On the pressure required for a given lattice parameter a of Al4Ni2W3 (C222)

At what pressure does the lattice parameter a of Al4Ni2W3 (C222) reach 4.6485 Å, to within 0.0030 Å? This question is addressed here by calculations with PBEsol in GPAW 26.7.0. The set of settings at which calculations were possible is limited to 0, 2.5, 5 and 7.5 GPa.

The starting point is 0 GPa, for which the calculation returns 4.7166 Å. The value obtained so far is too high. Since pressure usually shortens the lattice parameters, the next run uses 2.5 GPa, which gives 4.6933 Å.

A straight line through the preceding two runs meets the target at approximately 7.3 GPa. Since 7.5 GPa is the nearest setting available, the calculation is made there, giving 4.6502 Å. With this result inside the tolerance, the search is complete after three runs.